Goal: find the strain along [100] under uniaxial stress at which the density of GaInTeSe (Fmmm) reaches 5.44 g/cm³, within 0.01 g/cm³. Calculated with PBE in CP2K 2026.2. We can compute at 0, +1.2, +2.4 and +3.6 % and at no other settings.

Run 1, at 0 %, gives 5.48 g/cm³.

Value too high at this point. Stretching a crystal usually lowers its density, so we try +2.4 % next. The run gives 5.41 g/cm³.

By a straight line through the last two points, the target lies at about +1.4 %. The run at +1.2 %, the closest setting available, gives 5.44 g/cm³.

This meets the target of 5.44 g/cm³. Done after three runs.